### Determination of the share of Nb replaced by Ta at which NbSiC2 (P-4m2) reaches a target lattice parameter c

Target: lattice parameter c of NbSiC2 (P-4m2) equal to 4.8392 Å, tolerance 0.0030 Å. Variable: share of Nb replaced by Ta. Method: PET-OMat-S. Program: UPET. Runs are available only at the following settings: 0, 25, 50, 75 and 100 %.

First run: setting 0 %, result 4.8961 Å. The first run used a setting at one end of the available range and gave a value above the target. Only settings on one side remain. The next run uses 25 % and gives 4.8807 Å. From a linear estimate the target lies at about 92 %. At 100 %, the nearest available setting, the value is 4.8378 Å. The tolerance is met. No further runs are made.

All runs described above are listed below in order of execution.

```
share replaced (%)	c (Å)
0	4.8961
25	4.8807
100	4.8378
```